ZrTaSi4 (F222): finding the strain along [001] under uniaxial stress that gives a chosen volume per atom

I looked for the strain along [001] under uniaxial stress at which the volume per atom of ZrTaSi4 (F222) hits 15.834 Å³ (tolerance 0.010 Å³), using PBE in CP2K. Runs are only available at 0, +1, +2 and +3 %.

Starting at 0 %: 15.563 Å³. So far the result is too low. Because stretching a crystal usually gives it more volume, the setting moves to +1 %, which gives 15.651 Å³. A straight line through the last two runs reaches the target at about +3.1 %. The nearest available setting is +3 %, which gives 15.832 Å³. That is within the tolerance, so the search stops here.